The task: find the pressure at which the minimum direct gap of Cu2O (Pn-3m) comes to 0.84 eV, within 0.01 eV. The runs use r2SCAN in VASP 6.6.1. The choice of settings is fixed. Calculations can be done at 0, 2, 4 and 6 GPa, and at no other values.

The first run, at 0 GPa, gives 0.77 eV. At the end of the range, the first run gave a value that is too low. That leaves settings on one side only. Next is 4 GPa, which gives 0.84 eV. Close enough. The target of 0.84 eV is reached, and the search ends after two runs.